# Picking a crystal by its band gap among crystals that contain indium

Which of these 10 crystals that contain indium has a band gap of 1.057 eV, within 0.100 eV? We'll check them one by one, using PBEsol in VASP. One thing to know: the crystal structures came from an earlier relaxation with PBE.

First, the mean atomic mass. We already have it for all of them:

```
candidate,structure,mean atomic mass (u)
ScInO3,R-3,42
Sc4In3N7,C2/m,44
Al3In,P6_3/mmc,49
InAuS3,C2/c,82
InCoNi,P6_3/mmc,77
In6As5P,Cm,91
MgIn,P4/mmm,70
Ga3In2Sb5,C2,105
Sc4InN5,Immm,36
ScInO3,R32,42
```

We look at earlier results for crystals that contain indium. Those with a higher mean atomic mass mostly show a smaller band gap. So we choose with that in mind. The first run is ScInO3 (R32), and it gives 2.701 eV. Too high. So next we want a higher mean atomic mass. That's InCoNi, at 77 u. It gives 0.000 eV. Put a straight line through the last two results. It puts the target at a mean atomic mass of about 63 u. Of those left, MgIn comes closest, at 70 u. It gives 0.000 eV. The value is too low, so we move to a lower mean atomic mass. We take Al3In (49 u) and get 0.000 eV. That's below the target. We go for a lower mean atomic mass: Sc4In3N7, with 44 u. Result: 1.353 eV. That was five runs in total. Put the results next to the search rule and we get a window for the mean atomic mass, from 44 u to 49 u. None of the untried crystals fits in that window. The nearest value we saw was for Sc4In3N7: 1.353 eV.